## Crystals of space group I-42m that contain tellurium screened by elastic constant C33

Which of 11 crystals of space group I-42m that contain tellurium had an elastic constant C33 of 36.7 GPa, to within 1.0 GPa, was determined by calculating one candidate at a time with r2SCAN in the unnamed code.

The following table gives the mean nearest-neighbour distance of the candidates, as found in earlier calculations.

| candidate | mean nearest-neighbour distance (Å) |
|---|---|
| Zn2AlAgTe4 | 2.656 |
| AlNi2AgTe4 | 2.533 |
| Ag2HgSiTe4 | 2.643 |
| Li2HgSiTe4 | 2.620 |
| Ca2AlAgTe4 | 2.769 |
| AlCu2AgTe4 | 2.590 |
| ZnCu2GeTe4 | 2.580 |
| Cu2HgSiTe4 | 2.596 |
| In2HgTe4 | 2.828 |
| Au2HgSiTe4 | 2.644 |
| Ga2HgTe4 | 2.683 |

In earlier results for crystals of space group I-42m that contain tellurium, those with a larger mean nearest-neighbour distance had mostly shown a lower elastic constant C33. The candidates were selected on this basis.

The search started with Cu2HgSiTe4, for which the result was 71.5 GPa.

A result that high called for a larger mean nearest-neighbour distance. The next candidate, In2HgTe4, with a mean nearest-neighbour distance of 2.828 Å, gave 36.6 GPa.

The result matched the target of 36.7 GPa within the tolerance, so this crystal was the one sought.